Setting the density of LiAu (CsCl type) by way of the biaxial strain in the (111) plane

The aim is to find the biaxial strain in the (111) plane at which LiAu (CsCl type) has a density of 10.84 g/cm³, to within 0.03 g/cm³. The runs use MACE-MPA-0 in MACE 0.3.16. The choice is limited to 0, +1, +2 and +3 %. Settings in between can't be run.

We start at 0 % and get 11.00 g/cm³. We are too high at the moment. Since stretching a crystal usually lowers its density, +2 % is the sensible next step. It comes out at 10.67 g/cm³. Drawing a straight line through the last two results gives roughly +1.0 %. The nearest setting we can use is +1 %, and it gives 10.84 g/cm³. Close enough to the target of 10.84 g/cm³. The search ends after three runs.